Which of 10 crystals that contain palladium has a volume per atom of 12.309 Å³, within 0.300 Å³? We calculate the volume per atom candidate by candidate with MACE-MPA-0 in MACE.

Each candidate comes with a known mean atomic mass, as listed here:

```
candidate	structure	mean atomic mass (u)
Zr2HfPdSi4	Pm	72.46
Pd2B	I4/mcm	74.55
InPdSn	P3m1	113.32
LaGa6Pd	P4/mmm	82.96
PdRuSi	P-62m	78.52
Ni2PdSn	Heusler	85.63
ZnPdO2	R-3m	50.95
CoPd	P4/mmm	82.68
Pd2Rh	C2/m	105.25
Pd4SeO3	I-42m	69.08
```

Among crystals that contain palladium, a higher mean atomic mass mostly goes with a larger volume per atom, according to earlier results. We use this to pick the next candidate. For InPdSn, the first candidate, we obtain a volume per atom of 22.291 Å³. Since the result is too high, we go to a lower mean atomic mass: ZnPdO2, at 50.95 u, gives 12.194 Å³. The value meets the target of 12.309 Å³ within the tolerance, so this crystal is the one we want.